## Picking out one of the crystals of three elements by its effective hole mass

The task: find, among 12 crystals of three elements, a crystal whose effective hole mass is 0.55 mₑ, within 0.06 mₑ. Each candidate gets its own PBEsol+D3(BJ) calculation in GPAW 26.7.0. Before these calculations, we relax the crystal structures with PBE+D3(BJ). From earlier calculations, each candidate has the following minimum direct gap:

```
candidate  structure  minimum direct gap (eV)
Al3Se2S           Cm                     1.31
ZnSnO2          P4mm                     1.77
Sn2SeS3         P3m1                     1.01
SbAsI6            R3                     1.85
Sn2SeS3           Cm                     1.12
Sn4Se3S5        P3m1                     0.87
CdHg3Cl8       P-42m                     1.70
MgHgI4        P2_1/m                     1.59
Bi2Te2S          R3m                     0.52
CaB2I8         P-3m1                     1.38
Cd2HgCl6        C2/m                     2.70
In2SeS         P-6m2                     0.40
```

The choice follows a trend seen in earlier results for crystals of three elements. Those with a larger minimum direct gap mostly have a larger effective hole mass.

First we calculate SbAsI6, which gives an effective hole mass of 0.93 mₑ.

Too high. A smaller minimum direct gap should help, so we try MgHgI4 (1.59 eV) and get 0.68 mₑ.

We fit a straight line to the last two results and read off a minimum direct gap of about 1.45 eV. Next is CaB2I8, whose minimum direct gap of 1.38 eV is closest. It gives 2.60 mₑ.

The result for CaB2I8 moves away from the target, against the rule of thumb, so the minimum direct gap does not decide everything. Since the value lies above the target, we move to a smaller minimum direct gap and take In2SeS, at 0.40 eV. It yields 0.15 mₑ.

The last two results, on a straight line, place the target at a minimum direct gap near 0.56 eV. Bi2Te2S lies closest with 0.52 eV and gives 0.15 mₑ.

We need a higher value, so we choose Sn4Se3S5, with a larger minimum direct gap of 0.87 eV. Its result is 0.51 mₑ.

That value matches the target, 0.55 mₑ, and the search ends after six runs.